We calculate the band gap of GeTe (R3m) with PBEsol in GPAW 26.7.0 with local orbitals at several values of the biaxial strain in the (10-10) plane, and stop when it reaches 0.435 eV within 0.010 eV. Before these calculations, r2SCAN relaxes all crystal structures. We restrict the search to -2.4, -1.6, -0.8 and 0 %, since the setup allows runs at these settings only.

Our first run uses 0 % and returns 0.516 eV. At the outermost setting the first run gives a value that is too high. The remaining candidates all lie on one side, and the next run, with −1.6 %, gives 0.345 eV. A linear estimate from the last two runs puts the target near −0.76 %. We run the nearest available setting, −0.8 %, and get 0.432 eV. The value is close enough to 0.435 eV, so no further runs follow.